### Matching a prescribed band gap within a set of crystals that contain indium

One at a time, 12 crystals that contain indium are calculated with AK13 in VASP until one gives a band gap of 0.37 eV within 0.06 eV. Prior to these calculations, the geometries were relaxed using r2SCAN.

Known values of mean atomic mass for all candidates are given in the following table.

| candidate | structure | mean atomic mass (u) |
|---|---|---|
| InP | P4_2/mnm | 73 |
| InP | zinc blende | 73 |
| GaInN2 | Cm | 53 |
| AlGaIn2As4 | R3m | 78 |
| InSb | zinc blende | 118 |
| In2BiAs | I-42d | 128 |
| AlGa3InN5 | R3m | 42 |
| AlGaIn2P4 | R3m | 56 |
| AlGaIn2N4 | R3m | 48 |
| AlGa3InP5 | R3m | 51 |
| AlGaIn2Sb4 | R3m | 102 |
| AlGa3InSb5 | R3m | 96 |

For crystals that contain indium, earlier results show that a higher mean atomic mass mostly goes with a smaller band gap. This trend guides the choice of the next candidate.

The first candidate, InP (P4_2/mnm), gives a band gap of 1.81 eV. Next is In2BiAs, whose mean atomic mass of 128 u is higher. Its result is 0.00 eV. Linear estimation from the latest pair suggests a mean atomic mass near 117 u, so InSb (118 u) is next, yielding 0.29 eV. Next is AlGa3InSb5, whose mean atomic mass of 96 u is lower. Its result is 0.38 eV. The target is met by AlGa3InSb5, with 0.38 eV, after four runs.